## Finding the share of Ba replaced by Sr that gives Ba4BiSb (I4mm) a chosen density

The aim is to find the share of Ba replaced by Sr at which Ba4BiSb (I4mm) has a density of 5.77 g/cm³, to within 0.03 g/cm³. Each trial setting is calculated with PBEsol using GPAW 26.7.0. Runs are available at 0, 25, 50, 75 and 100 % and at no other settings.

At 25 %, the starting point, the calculation yields 5.54 g/cm³. This is too low. With a single run we cannot tell which direction to move, so a second run is made at 75 %. It gives 5.30 g/cm³. Because the last step moved the result away from the target, we go the other way, to 0 %. The result is 5.75 g/cm³. The result is close enough to the target of 5.77 g/cm³, and no further runs are needed.